The question is at which pressure the mean nearest-neighbour distance of BaZrO3 (cubic perovskite) reaches 2.2409 Å, within 0.0030 Å. Calculations with PET-OMat-S in UPET answer it. No settings other than 0, 3, 6 and 12 GPa were accessible to the calculations.

The search starts at 0 GPa, which gives 2.2929 Å.

Since pressure usually brings the atoms closer together and the present value is too high, 6 GPa is the natural next setting. It yields 2.2647 Å.

By a linear estimate from the last two runs, the target lies at about 11.1 GPa. The nearest setting, 12 GPa, yields 2.2406 Å.

This is close enough to the target, and three runs suffice.